We want to find the shear strain between [11-20] and [1-100] at which LaScAl2O6 (P-3m1) has a minimum direct gap of 4.267 eV, give or take 0.006 eV. To do so, we run calculations with r2SCAN in VASP. It helps to keep in mind that the calculations cover just 0, +1.12, +2.25 and +3.38 %, and nothing beyond these settings.

At +2.25 %, the starting point, the result is 4.182 eV. Since the result lies below the target and one run says nothing about the trend, a second run follows at +1.12 %. The result is 4.225 eV. The last two points, joined by a straight line, suggest about 0.0 %. So the next run is at 0 %, the nearest setting, with a result of 4.266 eV. This is close enough to the target of 4.267 eV, so the search stops after three runs.